We ask what biaxial strain in the (001) plane brings the mean nearest-neighbour distance of InP (zinc blende) to 2.5943 Å, allowing a deviation of 0.0007 Å. The answer is sought through calculations with MACE-MPA-0 in MACE. Runs are possible at no settings other than -0.5, 0, +0.5 and +1 %, so the question can be answered only to within the spacing of this set.

Starting at +0.5 %, one obtains 2.5924 Å. It is known that stretching a crystal usually moves its atoms apart. With the current value too low, this fixes the side on which the search must continue, and the run with +1 % returned 2.5958 Å. Between +0.5 % and +1 % there is no further setting to try, and neither of them brings the result within the tolerance of the target. The closest approach is that of +1 %, which gives 2.5958 Å. If the result varied linearly between the two, it would reach 2.5943 Å at about +0.78 %.